**Tuning the volume per atom of Al2CdS4 (I-4) by biaxial strain in the (110) plane**

Calculations with PET-MAD-S 1.6+D3(BJ) in UPET 0.3.1 are used to find the biaxial strain in the (110) plane that gives Al2CdS4 (I-4) a volume per atom of 22.123 Å³, with a tolerance of 0.060 Å³. Runs are available at -1, 0, +1 and +2 % and at no intermediate or further settings.

At +2 %, the first calculation gives 22.830 Å³. It is known that stretching a crystal usually gives it more volume. With the current value too high, this points to +1 % as the next setting. The run gave 22.530 Å³. The straight line through the two most recent results crosses the target at about -0.4 %. At 0 %, the nearest setting available, the result is 22.240 Å³. Since the value moved toward the target but did not reach it, the next run is at -1 %, further in the same direction. It gives 21.957 Å³. The search ends without a setting that fits. Between -1 % and 0 %, two neighbouring settings, the result passes 22.123 Å³, yet neither is close enough. The best is 0 % at 22.240 Å³. Interpolating linearly gives about -0.4 % for the target.

For reference, the runs described above are collected in the table below in the order in which they were made.

| strain (%) | volume per atom (Å³) |
|---|---|
| 2 | 22.830 |
| 1 | 22.530 |
| 0 | 22.240 |
| -1 | 21.957 |